The aim is to find the strain along [100] under uniaxial stress at which Al2Ru (I4/mmm) has a volume per atom of 13.981 Å³ to within 0.005 Å³, using PBE in CP2K 2026.2. We can carry out calculations at -1.5, -1, -0.5 and 0 %, and at no other settings.

The run at −1.5 % comes out at 13.884 Å³. The current value is too low. As stretching a crystal usually gives it more volume, −1 % is the sensible next step, and it gives 13.915 Å³.

Drawing a straight line through the last two results suggests about +0.06 %. The nearest setting we can use is 0 %, giving 13.979 Å³. Close enough to 13.981 Å³, so the search is complete.

The full sequence of runs is set out below in the order in which they were made.

| strain (%) | volume per atom (Å³) |
|---|---|
| −1.5 | 13.884 |
| −1 | 13.915 |
| 0 | 13.979 |